Tuning the minimum direct gap of ZnS (zinc blende) through the strain along [111] under uniaxial stress

This section asks which strain along [111] under uniaxial stress gives ZnS (zinc blende) a minimum direct gap of 1.984 eV, within 0.009 eV. Each run is a WC calculation in ABINIT. The choice is restricted to the settings 0, +0.8, +1.6 and +2.4 %, since runs are possible at these values only.

The search begins at +0.8 %, with a result of 2.005 eV. The result lies above the target. To learn which way to go, we add a run at 0 %, which gives 2.042 eV. A straight line through the last two runs reaches the target at about +1.25 %. The nearest available setting is +1.6 %, which gives 1.962 eV. Between +0.8 % and +1.6 %, which sit next to each other among the available settings, the result crosses the target of 1.984 eV. Neither one falls within the tolerance, though, so the search stops without a match. +0.8 % comes closest with 2.005 eV, and a straight line between the two would hit the target near +1.19 %.